For WSiGe (I4mm), we need the thickness of a film with (110) faces at which its work function comes to 4.631 eV within 0.004 eV. We find it with rev-vdW-DF2 runs in CP2K. Runs can only be done at 4.6, 9.2, 13.8 and 18.4 Å.

A first run at 13.8 Å returns 4.642 eV. That is too high, and one run does not show which way to go, so a second run follows at 4.6 Å. It gives 4.773 eV. Turning back to the other side, a run at 18.4 Å returns 4.631 eV. That is close enough to the target of 4.631 eV, and the search stops here.